The aim here is to find the biaxial strain in the (100) plane at which the in-plane stress of W2Mo2SeS7 (Cm) reaches 2.829 GPa, to within 0.600 GPa. This was done with calculations using PET-OMat-S+D3(BJ) in UPET 0.3.1. Only a fixed set of settings was available for the calculations, namely -2.4, -1.2, +1.2 and +2.4 %, so the answer has to be one of these.

The first run, at -2.4 %, gives -6.688 GPa. It is known that more stretching needs more tensile stress. As the result up to this point was too low, this pointed towards -1.2 %, which gave -3.195 GPa.

The last two runs, joined by a straight line, point to about +0.9 %. At +1.2 %, the closest setting to that, the value is 3.007 GPa. This lies close enough to the target of 2.829 GPa, and the search was therefore stopped after three runs.